# Selecting by band gap from a set of crystals that contain boron

The task is to find, among 12 crystals that contain boron, one whose band gap is 1.1 eV to within 0.1 eV. Each candidate is calculated in turn with LDA in GPAW 26.7.0. The structures were not relaxed with the same method: that step was done earlier with r2SCAN.

For each candidate, the mean atomic mass is known in advance. It is listed here.

```
candidate    structure  mean atomic mass (u)
AlBN2           Pca2_1                  16.5
AlPd6BBi           P-6                  98.4
BP                R-3m                  20.9
AlGaInBP4           Pm                  43.3
AlBSbAs            R3m                  58.6
WB2             P6/mmm                  68.5
BSb           wurtzite                  66.3
Al2B2AsP3         Amm2                  30.4
AlB3P2N2          P3m1                  18.7
AlB2N3            P3m1                  15.1
BAs        zinc blende                  42.9
GaB2Sb3           P3m1                  76.1
```

Among crystals that contain boron, a higher mean atomic mass mostly goes with a smaller band gap, according to earlier results. This helps us choose the next candidate. A calculation for AlBSbAs comes first and yields 0.0 eV. The result is below the target. The next candidate should have a lower mean atomic mass, so we take BAs (42.9 u) and obtain 1.1 eV. We have found the crystal we were looking for, which ends the search.